Question: which of 13 crystals of space group I4/mmm reaches a mean nearest-neighbour distance of 2.327 Å, within 0.030 Å? Candidates are taken one by one and calculated with PBE in SIESTA.

Below, the candidates are listed with their known mean atomic masses.

```
candidate  mean atomic mass (u)
Ca4CI4                    75.55
Al2Mo                     49.97
Cu2Au                    108.02
CaPd2As2                  80.55
Zr2VN3                    45.90
Ag3Au5                   163.56
Sr2IrS2O2                 66.23
Sr2ZnN2                   53.73
Ag2Au                    137.57
SrP2                      49.86
Zn2InPO2                  51.43
Sr2TiO4                   41.01
Y2In3N5                   59.23
```

For crystals of space group I4/mmm, earlier results suggest that mean atomic mass and mean nearest-neighbour distance rise together: a higher mean atomic mass usually means a larger mean nearest-neighbour distance. This is how the candidates are chosen.

1. We start with CaPd2As2. Its mean nearest-neighbour distance comes out as 2.696 Å.
2. Since the value lies above the target, we take Zr2VN3, whose mean atomic mass is lower at 45.90 u. Its result is 2.173 Å.
3. Through the last two results a straight line suggests a mean atomic mass near 56.10 u. Sr2ZnN2, at 53.73 u, is the nearest of the remaining candidates and gives 2.141 Å.
4. Sr2ZnN2 does not follow the rule of thumb: its result is further from the target. Other factors besides mean atomic mass play a part, so we go on. Since the value lies below the target, we take Ca4CI4, whose mean atomic mass is higher at 75.55 u. Its result is 2.952 Å.
5. From the last two results, a straight line meets the target at a mean atomic mass of roughly 58.73 u. Among those left, Y2In3N5 is nearest with 59.23 u, and its result is 2.344 Å.

That matches the target 2.327 Å within the tolerance, and the search ends after five runs.